The task is to find which of 12 crystals that contain antimony has a density of 6.45 g/cm³, within 0.10 g/cm³. We calculate the density for one candidate at a time with r2SCAN in the unnamed plane-wave code. Before starting, here is the mean atomic mass of every candidate, taken as known.

| candidate | structure | mean atomic mass (u) |
|---|---|---|
| In5Sb3 | I4/mmm | 117.4 |
| Mg2Bi3SbO12 | Cmm2 | 55.0 |
| YNiSb | half-Heusler | 89.8 |
| GaSb | wurtzite | 95.7 |
| In2AuSb3 | P-3m1 | 132.0 |
| CaCd2Sb2 | P-3m1 | 101.7 |
| AlSb | zinc blende | 74.4 |
| Al2Ga3Sb5 | R3m | 87.2 |
| Sr2NiCuSb2 | P-6m2 | 90.2 |
| Ga4SbP3 | P-43m | 61.7 |
| SrPtSb | P-6m2 | 134.8 |
| Ga3InSbP3 | R3m | 67.3 |

For crystals that contain antimony, earlier results suggest that the mean atomic mass and the density rise together: a higher mean atomic mass mostly means a higher density. The choice of candidate follows this rule.

Our first candidate, YNiSb, gives a density of 7.05 g/cm³.

To bring the result down, we choose AlSb, whose mean atomic mass of 74.4 u is lower. Its result is 4.19 g/cm³.

A straight line through the last two results puts the target at a mean atomic mass of about 86.6 u. Among the remaining candidates, Al2Ga3Sb5 comes nearest (87.2 u), and it gives 4.98 g/cm³.

The search stops here with no hit. Judging from the results and the selection rule, the mean atomic mass of the wanted crystal should lie between 87.2 u and 89.8 u, and no candidate left on the list has a mean atomic mass in that window. For reference, the nearest value came from YNiSb: 7.05 g/cm³.